Finding the share of Zr replaced by Sc that gives ZrN (rock salt) the wanted Poisson's ratio

At what share of Zr replaced by Sc does ZrN (rock salt) reach a Poisson's ratio of 0.2063, within 0.0050? To find out, I run calculations with PET-OMAD-S in UPET. Runs are possible only at the following settings: 0, 25, 50, 75 and 100 %.

Starting at 0 %, the calculation gives 0.2645. The value from the first run, taken at an end of the range, was too high. The settings left to try all lie on the same side of it. Of these, 25 % is next, with a result of 0.2316. From the last two runs, a linear estimate gives 44 %. The closest setting available is 50 %, and it gives 0.2032. With this result inside the tolerance, the search is complete after three runs.

The table below lists all runs described above, in the order in which they were made.

| share replaced (%) | Poisson's ratio |
|---|---|
| 0 | 0.2645 |
| 25 | 0.2316 |
| 50 | 0.2032 |